Which of 10 crystals that contain carbon has a bulk modulus of 264.2 GPa, within 7.0 GPa? The bulk modulus is calculated for one candidate at a time with PBEsol in VASP.

For each candidate, the formation energy has already been calculated. These values are as follows.

<table>
<tr><th>candidate</th><th>formation energy (eV/atom)</th></tr>
<tr><td>Hf2TaC2N (P3m1)</td><td>-1.192</td></tr>
<tr><td>TaC (rock salt)</td><td>-0.668</td></tr>
<tr><td>HfC (NiAs type)</td><td>-0.475</td></tr>
<tr><td>HfTiC2 (P4/nmm)</td><td>-0.921</td></tr>
<tr><td>GeC (zinc blende)</td><td>0.359</td></tr>
<tr><td>TaWCN (Pmm2)</td><td>-0.759</td></tr>
<tr><td>Si5C3 (P-4m2)</td><td>0.027</td></tr>
<tr><td>V2C (CdI2 type)</td><td>-0.530</td></tr>
<tr><td>CuSeCN (P6_3mc)</td><td>0.286</td></tr>
<tr><td>TaSiC2 (P6_3mc)</td><td>0.103</td></tr>
</table>

Earlier results for crystals that contain carbon show that those with a higher formation energy mostly have a lower bulk modulus. This relation guides the choice of the next candidate.

For the first candidate, TaWCN, the bulk modulus comes out as 383.8 GPa. The value lies above the target. Moving to a higher formation energy, the next choice is Si5C3 (formation energy: 0.027 eV/atom), with the result 164.6 GPa. Drawing a straight line through the last two points gives a formation energy of approximately -0.330 eV/atom. Among the candidates not yet calculated, HfC (-0.475 eV/atom) is nearest, and it gives 227.6 GPa. A straight line through the last two results puts the target at a formation energy of about -0.767 eV/atom. Of the remaining candidates, TaC comes closest (-0.668 eV/atom), and it gives 346.4 GPa. From the last two results, a straight line indicates a formation energy of roughly -0.534 eV/atom. V2C, whose formation energy of -0.530 eV/atom is nearest among those left, gives 236.2 GPa. The search is concluded without success. On the evidence so far, and following the rule that directed the search, a formation energy between -0.668 eV/atom and -0.530 eV/atom would be required. No candidate yet untried lies in that interval. The result nearest to it was 236.2 GPa, obtained for V2C.